Among 12 crystals that contain arsenic, one with a band gap of 0.293 eV, within 0.050 eV, was sought. The band gap was calculated for one candidate at a time with VASP 6.6.1 at the r2SCAN+rVV10 level. The geometries used were obtained from a preceding relaxation with PBE. The table below gives the previously known mean atomic mass of each candidate.

| candidate | structure | mean atomic mass (u) |
|---|---|---|
| Al4SbAsP2 | Cm | 46 |
| TaAs | WC type | 128 |
| Mn2AsCl | P-6m2 | 55 |
| BaCo2As2O8 | R-3 | 41 |
| GaIn2As2P | I-4m2 | 80 |
| GaInAsN | Pmm2 | 68 |
| Al3SbAsP | Imm2 | 51 |
| B2AsN | C2/m | 28 |
| Al3GaB2As4P2 | Cm | 44 |
| AlGa2SbAs2 | Cm | 73 |
| Ga5Sb3As2 | R3m | 86 |
| BaCuRuAs2 | I-4m2 | 90 |

Among crystals that contain arsenic, a higher mean atomic mass has mostly been found together with a smaller band gap in earlier results. The choice of the next candidate is guided by this.

The calculations began with Mn2AsCl, whose band gap came out as 1.067 eV.

A result above the target was obtained, so BaCuRuAs2 was selected, having a higher mean atomic mass of 90 u. The calculation gave 0.000 eV.

Drawing a straight line through the previous two results pointed to a mean atomic mass of about 80 u. Among those left, GaIn2As2P (80 u) was closest. Its result was 0.261 eV.

The search was concluded with GaIn2As2P, whose value of 0.261 eV meets the target of 0.293 eV. Altogether, three runs were needed.